## Adjusting pressure to set the density of Al3In3Sb4P2 (P3m1)

The question was at which pressure the density of Al3In3Sb4P2 (P3m1) reached 4.77 g/cm³, within 0.01 g/cm³. It was answered with PBEsol calculations in VASP. Runs were available for 0, 0.5, 1 and 2 GPa, and only for these.

The run at 0 GPa came first and yielded 4.69 g/cm³. 1 GPa was run next and gave 4.77 g/cm³. It lay on the side indicated by physics, since pressure raises the density and the value so far had been too low. The search ended here, since the result was within the tolerance.